This section looks for a maximum zone-centre phonon frequency without LO shift of 519 cm⁻¹, to within 100 cm⁻¹, among 15 crystals that contain nitrogen. The maximum zone-centre phonon frequency without LO shift of each candidate is computed separately with rVV10 in the unnamed code.

The table below lists the mean nearest-neighbour distance of each candidate from earlier calculations.

| candidate | structure | mean nearest-neighbour distance (Å) |
|---|---|---|
| AgNO2 | Imm2 | 1.5196 |
| H3C8N2O2 | P2_1 | 1.2146 |
| C8NCl4 | P-1 | 1.4667 |
| H10C14SNO | P2_1/c | 1.1820 |
| InBN2 | Pmma | 1.6133 |
| Pb4NClF4 | Cm | 2.3335 |
| GaB3As2N2 | Pmm2 | 1.6444 |
| B6SbN5 | R32 | 1.5519 |
| AlB3As2N2 | Pmm2 | 1.6386 |
| Al2B2SbN3 | P-6m2 | 2.1995 |
| CuH12C4Br2N20 | P4nc | 1.2466 |
| ZrN | rock salt | 2.3134 |
| H4CSN2 | Pnma | 1.1519 |
| VBN2 | P-6m2 | 1.7159 |
| AlGaB2N4 | Pmm2 | 1.5466 |

Since earlier results for crystals that contain nitrogen mostly pair a larger mean nearest-neighbour distance with a lower maximum zone-centre phonon frequency without LO shift, the candidates are chosen accordingly.

For the first candidate, CuH12C4Br2N20, the maximum zone-centre phonon frequency without LO shift comes out as 3459 cm⁻¹. The value is too high, so we turn to ZrN, whose mean nearest-neighbour distance is larger at 2.3134 Å. Its result is 466 cm⁻¹. This crystal meets the target of 519 cm⁻¹ within the tolerance, and the search stops.